Which of the crystals of space group Cmce has the wanted mean nearest-neighbour distance

The aim was to find, among 10 crystals of space group Cmce, one whose mean nearest-neighbour distance is 2.93 Å to within 0.03 Å, calculating candidates one after another with r2SCAN in GPAW.

The mean atomic mass, already known for every candidate, is listed below.

```
candidate	mean atomic mass (u)
CuO	39.77
GeO	44.31
WBi2O6	77.53
In	114.82
Y2WO6	50.85
Ag2AuBi2	166.13
NiGe2	67.98
Ga	69.72
Sr3AlAs3	73.52
RuGe2	82.11
```

For crystals of space group Cmce, earlier results show a larger mean nearest-neighbour distance mostly where the mean atomic mass is higher, so this trend guides the search.

Starting with Ga, we obtain 2.49 Å. Since the result is too low, we chose In, whose mean atomic mass is higher at 114.82 u, and obtained 2.84 Å. The value is below the target, and the next candidate therefore has a higher mean atomic mass. For Ag2AuBi2, with 166.13 u, the result is 2.93 Å. This is within the tolerance, so the crystal sought has been found after three runs.